Problem: for LuF3 (ReO3 type), which strain along [001] under uniaxial stress brings the band gap to 6.130 eV within 0.006 eV? Each trial is a PBEsol calculation in VASP 6.6.1. The search is restricted to -1.2, 0, +1.2 and +2.4 %, since no other settings can be run.

The first run, at 0 %, gives 6.095 eV.

The value is below the target, but one point gives no direction. A second run at +1.2 % gives 6.127 eV.

This meets the target: at +1.2 % the value is 6.127 eV, after two runs.